On the share of S replaced by Se required for a target lattice parameter c in BiSCl (Pnma)

This section determines the share of S replaced by Se at which the lattice parameter c of BiSCl (Pnma) reaches 11.7230 Å, within 0.0500 Å. The answer is obtained from PET-OMat-S+D3(BJ) calculations in UPET 0.3.1. The available runs are restricted to the settings 0, 25, 50, 75 and 100 %.

Starting at 75 %, the calculation returns 11.5801 Å.
This is below the target, and a single run does not show in which direction to move. A second run is therefore made at 50 %. It gives 11.3605 Å.
A straight line through the last two runs reaches the target at about 91 %. The nearest available setting is 100 %, which gives 11.6957 Å.
The result agrees with the target of 11.7230 Å within the tolerance, so no further run is needed.